For SiGeO4 (Cmmm), I need the biaxial strain in the (001) plane that brings the in-plane stress to −3.78 GPa, within 0.80 GPa. The runs use PET-OMat-S in UPET 0.3.1. I have no settings other than -2, -1, +1 and +2 % to work with.

Starting point +2 %. Result: 6.53 GPa.
Current result: too high. Because more stretching needs more tensile stress, the next setting is +1 %. It gives 3.51 GPa.
From a straight line through the last two runs: about −1.4 %. Next run at −1 %, the closest I can use. Result: −4.04 GPa.
This is close enough to −3.78 GPa. The search ends after three runs.